**Matching a chosen ionisation energy within a set of films that contain magnesium**

This search goes through 13 films that contain magnesium looking for an ionisation energy of 5.658 eV within 0.090 eV. The ionisation energy of each candidate comes from a separate LDA calculation in SIESTA. We started from structures that had been relaxed with PBEsol.

Here is the band gap for each candidate, as found in earlier calculations.

```
candidate,crystal structure,film,band gap (eV)
MgSiP2(010),Pna2_1,12.1 Å,1.637
MgCd3Te4(11-20),R3m,11.5 Å,1.591
MgTa2O6(001),P4_2/mnm,9.2 Å,2.489
Mg2BeSi3N6(110),–,"10 Å, Be at the surface",2.648
Mg3HF5(110),–,"10 Å, H at the surface",3.333
MgSiO3(100),C2/m,5.2 Å,2.752
MgF2(110),rutile,9.8 Å,5.659
Mg2SiSnN4(100),I-4,11.8 Å,0.203
MgCdSe2(11-20),P3m1,8.5 Å,2.104
MgSe(10-10),wurtzite,14.6 Å,2.569
Sr2MgWO6(100),I4/m,5.6 Å,2.566
MgZnCd2O4(11-20),P3m1,5.1 Å,1.168
Mg2Zn3CdO6(10-10),P31m,5.0 Å,1.931
```

For films that contain magnesium, earlier calculations suggest that band gap and ionisation energy tend to rise together. The choice of the next candidate follows this trend. For MgTa2O6(001), the first candidate, we get 7.688 eV. Above target. Going to a smaller band gap, we calculate Mg2SiSnN4(100) (0.203 eV) and get 5.315 eV. A linear estimate from the last two results points to a band gap of roughly 0.533 eV. We take MgZnCd2O4(11-20), at 1.168 eV the nearest one left, and obtain 5.683 eV. Since the value is within the tolerance, this is the crystal the search was meant to find.